The question now is which of 9 crystals of space group P-62m has a Debye temperature of 470.65 K, to within 8.00 K. I calculate the Debye temperature with SevenNet-0 in SevenNet, one candidate at a time. I start from the mean nearest-neighbour distance of the candidates, which is known from earlier calculations:

```
candidate	mean nearest-neighbour distance (Å)
Co2Rh3Ru7	2.610
ThCs2F6	2.514
Ni6Si2Ge	2.362
TaNb5C6	2.239
Co3W3Si2Ge	2.385
TiReGe	2.576
Lu5Sc3Te	3.154
YCdPd	2.899
Hf3Fe3Ge2Pb	2.569
```

Earlier results tell me that, for crystals of space group P-62m, the Debye temperature mostly goes down when the mean nearest-neighbour distance goes up. This guides which candidate I try next.

1. The first candidate is Co2Rh3Ru7. It gives 282.90 K.
2. The value falls short, so I look for a smaller mean nearest-neighbour distance and pick Ni6Si2Ge, at 2.362 Å. Its result is 351.84 K.
3. The result is too low. The next candidate should have a smaller mean nearest-neighbour distance, so I take TaNb5C6, with 2.239 Å, and obtain 469.41 K.

That meets the target 470.65 K within the tolerance, so the search ends with this crystal.